# Target electron affinity among films that contain arsenic

We look among 9 films that contain arsenic for an electron affinity of 4.393 eV within 0.020 eV, calculating one candidate after another with HSEsol in VASP 6.6.1. Structures: relaxed with PBE before these calculations.

Band gap for each candidate, from earlier calculations:

```
candidate          crystal structure   film  band gap (eV)
Al2InAs3(010)                   Imm2  6.2 Å          0.748
B2SbAs(11-20)                   P3m1  7.1 Å          1.424
InAs(110)                zinc blende  8.7 Å          1.348
AlIn2As2P(11-20)                P3m1  8.4 Å          1.857
In3SbAsP(11-20)                 P3m1  8.9 Å          1.368
In2AsP(11-20)                    R3m  8.6 Å          1.596
ZnSnAs2(11-20)                  P3m1  8.4 Å          1.013
Al5AsP4(11-20)                   R3m  7.9 Å          1.993
GaIn2SbAs2(11-20)               P3m1  6.6 Å          0.893
```

Among films that contain arsenic, a larger band gap has mostly gone with a smaller electron affinity in earlier results, and the choice follows this. The first candidate is B2SbAs(11-20), with an electron affinity of 4.010 eV. The result is too low. ZnSnAs2(11-20), with the smaller band gap of 1.013 eV, follows and gives 4.394 eV. So this crystal is the one sought.